Our goal: tune the share of As replaced by P until the density of GaAs (zinc blende) comes to 4.18 g/cm³, to within 0.06 g/cm³. Each run is a MACE-MPA-0 calculation done in MACE. Keep in mind that runs are possible only at 0, 25, 50, 75 and 100 %, and at no other setting.

The first run is at 100 %, and it gives 4.00 g/cm³. Starting at the edge of the available settings gave a value below what we want. Nothing lies past that edge, so the search can only continue inward, with 50 %. That run gives 4.59 g/cm³. A straight line through the last two runs reaches the target at about 85 %. The nearest setting we can use is 75 %, and it gives 4.30 g/cm³. No setting hits the target here. The neighbours 75 % and 100 % bracket 4.18 g/cm³, yet both miss by more than the tolerance. The nearest result comes from 75 %, at 4.30 g/cm³, and a straight line between the two puts the crossing near 85 %.